Setting the electron affinity of SiC (zinc blende) by thickness of a hydrogen-capped film with (110) faces

At which thickness of a hydrogen-capped film with (110) faces does the electron affinity of SiC (zinc blende) reach 3.074 eV, within 0.010 eV? Calculations with PBE in VASP are used to find out. Runs can be done only at 4.6, 6.2, 7.7 and 9.3 Å, and at no other settings.

The search opens with a run at 6.2 Å. The result is 2.707 eV. That is below the target, and a single run does not show which way to move, so a second run is made at 7.7 Å. It gives 3.037 eV. Right direction, but still short of the target. The next run is further along, at 9.3 Å, and gives 3.068 eV. This result is within tolerance, and the search is done.